We search 8 crystals of space group I4_1/amd for an elastic constant C12 of 69 GPa, within 3 GPa, and calculate the elastic constant C12 for one candidate at a time with PBE in the unnamed code. The table below lists the volume per atom for each candidate, taken from earlier calculations.

```
candidate,volume per atom (Å³)
CaWO4,15.53
CeSnO4,15.47
TiO2,11.67
HfSiO4,11.07
SrWO4,17.43
ZrO2,14.57
WPbO4,17.96
SnO2,14.18
```

Earlier results for crystals of space group I4_1/amd show that those with a larger volume per atom mostly have a lower elastic constant C12. I use this to guide the choice. For the first candidate, ZrO2, we obtain 103 GPa. With the result above the target, we turn to a larger volume per atom. The candidate SrWO4 has a volume per atom of 17.43 Å³ and gives 20 GPa. A linear estimate from the last two results points to a volume per atom of about 15.74 Å³. CaWO4 comes closest among those left, with 15.53 Å³, and gives 30 GPa. With the result below the target, we turn to a smaller volume per atom. The candidate CeSnO4 has a volume per atom of 15.47 Å³ and gives 71 GPa. The result falls within the tolerance, so this is the crystal the search is after.